This entry seeks the strain along [010] under uniaxial stress at which PbZrO3 (Amm2) has a transverse strain of 0.48 %. A deviation of 0.07 % is accepted. The runs use PBE in VASP. Only the settings -2, -1, +1 and +2 % are available for runs.

Starting at −2 % gives a value of 0.66 %. The result up to now is too high. The relevant fact is that a crystal that is stretched in one direction usually shrinks across it. This points toward +1 %. At +1 % the value is −0.31 %. A linear estimate from the last two runs puts the target near −1.4 %. The run is made at −1 %, the closest setting. The result is 0.32 %. Between −2 % and −1 % there is no further setting. Their results enclose the target of 0.48 %. Each misses the tolerance. The best available result is 0.32 %, from −1 %. Interpolating linearly gives about −1.5 % for the target.

Table of runs, in order of calculation:

\begin{tabular}{lr}
\hline
strain (\%) & transverse strain (\%) \\
\hline
-2 & 0.66 \\
1 & -0.31 \\
-1 & 0.32 \\
\hline
\end{tabular}